Goal of this workflow: a density of 2.881 g/cm³ (within 0.007 g/cm³) for Al2PN (R3m), reached by adjusting the biaxial strain in the (0001) plane. Each run is a PET-MAD-S 1.6+D3(BJ) calculation in UPET. Only the following settings are available for runs: -2.4, -1.6, -0.8 and 0 %.

At 0 %, the first calculation comes out at 2.792 g/cm³. So far the value is too low, and stretching a crystal usually lowers its density. That points to -0.8 % as the next setting, and it gives 2.825 g/cm³.

The last two results, joined by a straight line, point to about -2.16 %. Running at the nearest available setting, -2.4 %, gives 2.893 g/cm³. The target lies between the results at -2.4 % and -0.8 %, so we try -1.6 %, which sits between them. It gives 2.859 g/cm³. The closest result is 2.893 g/cm³, from -2.4 %, but it is still outside the tolerance. The target 2.881 g/cm³ lies between the results for the neighbouring settings -2.4 % and -1.6 %, and a linear estimate places it at about -2.12 %.